### Setting the mean nearest-neighbour distance of VMo3Te8 (P-6m2) by adjusting the biaxial strain in the (0001) plane

Using rev-vdW-DF2 in VASP, I searched for the biaxial strain in the (0001) plane at which VMo3Te8 (P-6m2) has a mean nearest-neighbour distance of 2.7465 Å, within 0.0020 Å. Keep in mind that calculations could only be done for -3, -1.5, 0, +1.5 and +3 %.

I began at 0 % and got 2.7229 Å. Here the physics helps: stretching a crystal usually moves its atoms apart. With the current value too low, the search moves to +3 %, giving 2.7453 Å. That is within tolerance of the target, so the search stops here.